This entry seeks the share of Ti replaced by Ta at which Ti3NbO8 (C2/m) has a lattice parameter c of 4.732 Å. A deviation of 0.010 Å is accepted. The runs use MACE-MPA-0 in MACE. Only the settings 0, 33.3, 66.7 and 100 % are available for runs.

At 33.3 % the result is 4.789 Å.

The result is too high. A second point is needed to find the direction. At 0 % the value is 4.726 Å. The tolerance is met. The search is complete after two runs.